Finding the strain along [100] under uniaxial stress that gives Mg2SiGeN4 (Pc) a chosen volume per atom

The task is to find the strain along [100] under uniaxial stress at which the volume per atom of Mg2SiGeN4 (Pc) reaches 10.849 Å³, within 0.010 Å³. We answer this with LDA calculations in CP2K 2026.2. The available settings are -2, -1, 0, +1 and +2 %. Calculations at any other setting cannot be requested.

Our first setting is 0 %. The result is 10.969 Å³.
So far the result is too high, and stretching a crystal usually gives it more volume. The search therefore moves to −2 %, on the side that corrects this, and obtains 10.844 Å³.
Since this is close enough to 10.849 Å³, within the tolerance, no further runs are needed. The search took two runs in total.
An interpolation between the runs puts the exact value of 10.849 Å³ at about −1.92 %.